For GaInS2 (P-6m2) we are looking for the biaxial strain in the (0001) plane that gives a band gap of 0.77 eV, with a tolerance of 0.02 eV. The calculations use PBE+D3(BJ) in VASP 6.6.1. Keep in mind that runs are possible only at 0, +0.75, +1.5 and +2.25 %, and at no other setting.

We begin at 0 %, which gives 1.05 eV. Starting at the edge of the available settings gave a value above what we want. Nothing lies past that edge, so the search can only continue inward, with +0.75 %. That run gives 0.92 eV. From the last two runs, a linear estimate says about +1.62 %. We go to +1.5 %, as close as we can get, and the result is 0.78 eV. This is close enough to 0.77 eV, and we can stop after three runs.